The task is to find, among 12 crystals of space group P6_3/mmc, a crystal whose maximum zone-centre phonon frequency without LO shift is 641 cm⁻¹ to within 20 cm⁻¹. Each candidate is calculated separately using SevenNet with SevenNet-0. Here are the known values of the bulk modulus for the candidates, taken from earlier calculations.

| candidate | bulk modulus (GPa) |
|---|---|
| Ti2Mo2SiC3 | 221 |
| Zn2In2O5 | 137 |
| Zn2Ga2O5 | 156 |
| Zn2Al2O5 | 167 |
| LiTaO2 | 163 |
| VMo2N | 317 |
| MnNi2Sb | 119 |
| ScInSe3 | 55 |
| ZrW3C2 | 208 |
| YInCd2O5 | 117 |
| Zr2SeC | 134 |
| AlInS3 | 76 |

Among crystals of space group P6_3/mmc, earlier results show that a higher bulk modulus mostly goes with a higher maximum zone-centre phonon frequency without LO shift. I let this guide which candidate to try. First I calculated AlInS3, and the maximum zone-centre phonon frequency without LO shift is 388 cm⁻¹. The value is too low. So the next pick is Zn2Al2O5, whose bulk modulus is higher, at 167 GPa. It gives 692 cm⁻¹. A straight line through the last two results puts the target at a bulk modulus of about 152 GPa. Of the remaining candidates, Zn2Ga2O5 comes nearest (156 GPa), and it gives 626 cm⁻¹. This crystal meets the target of 641 cm⁻¹, and I stopped the search here.